### Finding the share of Sn replaced by Pb that gives InSn (I-4m2) the density we want

We run the unnamed code with PBEsol on InSn (I-4m2) and change the share of Sn replaced by Pb until the density lands on 8.74 g/cm³, within 0.10 g/cm³. The runs are limited to 0, 25, 50, 75 and 100 %, and nothing in between.

At 0 %, our first calculation gives 7.32 g/cm³. Starting at an end of the range, we get a value that is too low. That leaves one direction to search in. 25 % comes next and gives 7.84 g/cm³. We take a linear estimate through the last two runs: about 68 %. The nearest available setting, 75 %, gives 8.81 g/cm³. That falls inside the tolerance around the target, and we are done after three runs.